# Search for a target ionisation energy among films with (010) faces

Using HSE06@PBE in GPAW 26.7.0, the ionisation energy of 10 films with (010) faces is calculated one candidate at a time until one lies within 0.10 eV of 5.36 eV. Structural relaxation was done separately, with PBEsol, before these calculations.

The table below lists the band gap of each candidate from earlier calculations.

<table>
<tr><th>candidate</th><th>crystal structure</th><th>film</th><th>band gap (eV)</th></tr>
<tr><td>BaSrI2F2(010)</td><td>P2_1/m</td><td>9.1 Å</td><td>5.17</td></tr>
<tr><td>YTaO4(010)</td><td>P2_1/c</td><td>7.4 Å</td><td>5.38</td></tr>
<tr><td>AlHO2(010)</td><td>Pnma</td><td>7.1 Å</td><td>5.69</td></tr>
<tr><td>SiGeO4(010)</td><td>Pc</td><td>21.2 Å</td><td>4.89</td></tr>
<tr><td>Li2PdO2(010)</td><td>Immm</td><td>7.6 Å</td><td>2.90</td></tr>
<tr><td>GeSnN2(010)</td><td>Ima2</td><td>11.5 Å</td><td>1.19</td></tr>
<tr><td>HfO2(010)</td><td>P2_1/c</td><td>7.8 Å</td><td>3.36</td></tr>
<tr><td>Ag2Se(010)</td><td>Cmcm</td><td>15.5 Å</td><td>1.62</td></tr>
<tr><td>Zn2CdHgS4(010)</td><td>Cm</td><td>7.9 Å</td><td>2.81</td></tr>
<tr><td>MgSnO2(010)</td><td>P2_1/m</td><td>7.0 Å</td><td>2.73</td></tr>
</table>

The choice is guided by earlier results for films with (010) faces, in which a larger band gap mostly coincides with a higher ionisation energy.

1. The first candidate is AlHO2(010), with an ionisation energy of 7.90 eV.
2. Being above the target, this calls for a smaller band gap. Li2PdO2(010), at 2.90 eV, gives 5.33 eV.

With a result inside the tolerance, this is the crystal sought, found after two runs.